The target is a volume per atom of 19.47 Å³ for W2Mo2Se5S3 (Cm), within 0.05 Å³, and the setting to find is the biaxial strain in the (100) plane. The runs used PBE+D3(BJ) in VASP. We can only run the calculations at -1, 0, +1 and +2 %.

At +1 %, the first run gives 19.16 Å³.

The value so far is too low. Since stretching a crystal usually gives it more volume, the next run was +2 %, which gave 19.47 Å³.

That is within the tolerance of the target, so the search ends here.